Out of 12 films with (0001) faces, we want the one with a work function of 6.307 eV, give or take 0.050 eV. Each candidate gets its own PBEsol run in CP2K. We already know the mean nearest-neighbour distance of each candidate from earlier calculations. Here they are.

| candidate | crystal structure | film | mean nearest-neighbour distance (Å) |
|---|---|---|---|
| PdRu(0001) | – | 9 Å, Pd at the surface | 2.631 |
| Rh2S3(0001) | R-3c | 5.3 Å | 2.225 |
| Hf(0001) | hcp | 10.0 Å | 2.966 |
| TaNbSi4(0001) | – | 9 Å, Ta at the surface | 2.586 |
| In2Ag2Sb(0001) | – | 12 Å, Sb at the surface | 2.848 |
| In3Ag2(0001) | – | 12 Å, In at the surface | 2.878 |
| In2Ag2Sn(0001) | – | 12 Å, Sn at the surface | 2.847 |
| BaPb3(0001) | – | 14 Å, Pb at the surface | 3.450 |
| TaWGe4(0001) | – | 9 Å, W at the surface | 2.593 |
| LuAl3(0001) | P6_3/mmc | 6.9 Å | 2.800 |
| NbSi2(0001) | – | 9 Å, Nb at the surface | 2.574 |
| GeSnCl(0001) | – | 7 Å, H-capped, Cl at the surface | 2.402 |

For films with (0001) faces, a larger mean nearest-neighbour distance mostly goes with a smaller work function. That is what earlier results show. So it guides our choice.

First candidate: BaPb3(0001). Result: 3.219 eV.

That's below the target. We go for a smaller mean nearest-neighbour distance: GeSnCl(0001), with 2.402 Å. Result: 6.279 eV.

Good. This is the crystal we wanted.